This section seeks, among 11 crystals of three elements, one whose effective hole mass is 0.175 mₑ within 0.020 mₑ. Each candidate is calculated in turn with PBEsol in VASP. From earlier calculations, the band gap is available for every candidate. These values appear in the table that follows.

```
candidate	band gap (eV)
Hf3TiS8 (I-42m)	0.6
Si8Ge3Sn (P1)	0.4
Cd2PbS3 (P-3m1)	0.4
ZnTe2O5 (Pbcn)	2.3
Ga2BiSe4 (P4/nnc)	1.8
Zn3BeS4 (P-43m)	2.8
Al6As5N (P31m)	0.7
LiAg3Cl4 (Pm-3m)	0.9
Cd4TeSe3 (Cm)	0.3
Sr2SnO4 (I4/mmm)	2.8
Mg3Zn5O8 (Cm)	1.4
```

The choice of the next candidate draws on earlier results for crystals of three elements: there, a larger band gap mostly accompanies a larger effective hole mass.

First, Ga2BiSe4 is calculated, giving an effective hole mass of 0.661 mₑ. With the value too high, Cd4TeSe3 follows, having a smaller band gap of 0.3 eV. It gives 0.137 mₑ. Too low a result points to a larger band gap, and Si8Ge3Sn, at 0.4 eV, is calculated next, yielding 0.166 mₑ. Since the result is close enough to the target of 0.175 mₑ, this is the crystal sought, found after three runs.